Which of 10 crystals of four elements has a mean nearest-neighbour distance of 2.1853 Å, within 0.0300 Å? We calculate the mean nearest-neighbour distance for one candidate at a time, with r2SCAN in VASP.

For all candidates the mean atomic mass is known in advance. Here it is:

```
candidate	structure	mean atomic mass (u)
HfTa2NbC4	C2/m	85.2
Zr3HfTi2N6	Amm2	52.7
HfTiSiGe	P2_1/m	81.8
AlGaInAs3	I4mm	72.7
Mg3SnPb2Se6	C2/m	90.0
CoNi2Ir3Si3	P3m1	93.0
AlAgSeS	I2_12_12_1	61.5
Ga4SbAs2P	I-42m	72.7
ZrHf2Ti2N5	R3m	61.4
CsPbIBr2	P4/mmm	125.4
```

Among crystals of four elements, a higher mean atomic mass mostly goes with a larger mean nearest-neighbour distance, as earlier results show. This guides our next pick.

The search begins with Mg3SnPb2Se6, at a mean nearest-neighbour distance of 2.8401 Å. We need a lower value, so we move to a lower mean atomic mass. Zr3HfTi2N6 has 52.7 u and gives 2.1867 Å. So this crystal is the one we want. The search ends.